The aim is to identify, from 13 crystals of space group Cmmm, a crystal whose mean nearest-neighbour distance equals 2.77 Å with a tolerance of 0.03 Å. Candidates are calculated one after another with PBE in VASP.

The mean atomic mass, already known for every candidate, is listed below.

```
candidate,mean atomic mass (u)
V3Ga,55.64
NbWO4,56.79
NaBiS2,74.02
CaZnAl8Co2,36.60
MgZnGe2O4,37.37
Ba4BiSb,146.68
NbCrO4,34.82
NbMoO4,42.14
LaEuAl8,50.67
Ba2SrHfTi2O9,52.03
NbMo,94.43
HfSiN,73.53
TaInO4,59.96
```

Among crystals of space group Cmmm, previous calculations show that a higher mean atomic mass generally accompanies a larger mean nearest-neighbour distance. The selection is informed by this correlation.

The first candidate, CaZnAl8Co2, gives a mean nearest-neighbour distance of 2.50 Å. The result is below the target, so V3Ga, with a higher mean atomic mass of 55.64 u, is calculated next and gives 2.60 Å. A linear estimate based on the two latest results gives a mean atomic mass of about 88.01 u. The closest remaining crystal, NbMo (94.43 u), yields 2.78 Å. This crystal therefore meets the criterion of 2.77 Å, and the search concludes after three runs.